### Search among crystals that contain magnesium for a crystal with the wanted minimum direct gap

This search looks for a crystal with a minimum direct gap of 4.484 eV, within 0.200 eV, among 8 crystals that contain magnesium. Each candidate in turn gets a PBE+D3(BJ) calculation in CP2K. Before these calculations, we relax all crystal structures with PBEsol.

The mean atomic mass of each candidate is already known and appears in the table below.

| candidate | structure | mean atomic mass (u) |
|---|---|---|
| MgO | rock salt | 20.15 |
| Mg2Cd2HgSe5 | R3m | 86.89 |
| MgPb2SeS2 | Imm2 | 96.97 |
| MgZnO2 | Cm | 30.42 |
| K2MgCl4 | I4/mmm | 34.90 |
| Mg5Zn3Se8 | R3m | 59.34 |
| MgSe2O5 | C2/c | 32.78 |
| MgZn2CdO4 | Cm | 41.43 |

The search draws on earlier results for crystals that contain magnesium, which show that a higher mean atomic mass mostly comes with a smaller minimum direct gap.

First, we calculate Mg2Cd2HgSe5 and obtain 0.476 eV.

Since the value is too low, the next choice is MgZnO2, with a lower mean atomic mass of 30.42 u. The calculation returns 1.867 eV.

To bring the result up toward the target, we choose a lower mean atomic mass: MgO with 20.15 u, giving 4.617 eV.

That identifies the crystal in question, which ends the search after three runs.